We want to know at what pressure the minimum direct gap of CaO (rock salt) comes to 3.84 eV, give or take 0.01 eV. To find out, we run PBEsol in Quantum ESPRESSO. Runs can only be done at the following settings: 0, 5, 10, 15 and 20 GPa.

Our starting point is 0 GPa, with a result of 3.92 eV. The first run, at the outermost setting, gave a value that is too high. With that, the search can only move in one direction. Next comes 10 GPa, with a result of 3.84 eV. This value is close enough to the target, and we stop after two runs.